## Finding a target minimum direct gap among crystals that contain aluminium

The question was which of 13 crystals that contain aluminium comes to a minimum direct gap of 1.7 eV, within 0.2 eV. I calculated the minimum direct gap one candidate at a time with HSE06 in VASP 6.6.1. For the structures, I took the ones previously relaxed with PBE. For every candidate the mean atomic mass was already available, as the table below shows.

```
candidate                 mean atomic mass (u)
AlIn2SbP2 (I-4m2)                         73.4
AlInCu2Se4 (P-3m1)                        73.1
YAlO3 (cubic perovskite)                  32.8
AlB2AsP2 (P3m1)                           30.9
Al3SbP2 (P3m1)                            44.1
Al4GaSb5 (R3m)                            78.6
Al4AsP3 (P-4m2)                           34.5
AlF3 (ReO3 type)                          21.0
YAl2InN4 (P-42m)                          39.2
ScAlN2 (R3m)                              25.0
Al2Ga2InAs5 (Cm)                          68.3
Al3SbAs2 (I-4m2)                          58.8
Al2Ga3Sb2As3 (R3m)                        73.1
```

The choice was guided by earlier results for crystals that contain aluminium, where those with a higher mean atomic mass mostly have a smaller minimum direct gap.

I started with ScAlN2, whose minimum direct gap came out at 4.4 eV. Since the result was above the target, I moved to YAl2InN4, with a higher mean atomic mass of 39.2 u, and got 3.0 eV. A linear estimate from the last two results gives a mean atomic mass of roughly 52.4 u, so I took Al3SbAs2, the nearest of those left at 58.8 u, and got 1.9 eV. This is therefore the crystal the search was meant to find, reached after three runs.